A search by transverse speed of sound among crystals that contain tellurium

The task: among 17 crystals that contain tellurium, find a crystal with a transverse speed of sound of 2.28 km/s, within 0.05 km/s. LAMMPS 22 Jul 2025 with Stillinger-Weber calculates one candidate after another. For each candidate, the mean nearest-neighbour distance is already known from earlier calculations:

```
candidate,structure,mean nearest-neighbour distance (Å)
Zn3Hg3Te5S,P3m1,2.63
Zn2CdHg3Te6,Cm,2.71
ZnCd3Te4,Pm,2.73
HgTe,zinc blende,2.80
Cd3HgTe3S,Imm2,2.66
ZnCdHg2Te4,Cm,2.73
ZnCd4HgTe6,Pm,2.75
Cd4HgTe3Se2,R3m,2.69
Zn10TeSe8S,Cm,2.44
Cd6Te2SeS3,Pmm2,2.60
ZnCd4Te4Se,R3m,2.70
Zn4Te2SeS,P3m1,2.47
Zn3CdTe2SeS,P3m1,2.52
Cd5Te4Se,I-4m2,2.76
Hg8Te7Se,Pmm2,2.76
Zn4TeSe2S,Pmm2,2.46
Zn3TeS2,Cmc2_1,2.41
```

Earlier results for crystals that contain tellurium show that those with a larger mean nearest-neighbour distance mostly have a lower transverse speed of sound, and this guides the choice of the next candidate.

We begin with Zn3TeS2 and obtain 2.72 km/s.

A larger mean nearest-neighbour distance should bring the value down, so we try Zn3CdTe2SeS (2.52 Å) and find 2.38 km/s.

This is too high, so the next candidate has a larger mean nearest-neighbour distance: Cd6Te2SeS3, with 2.60 Å. It gives 2.30 km/s.

The crystal thus fulfils the condition, and the search ends after three runs.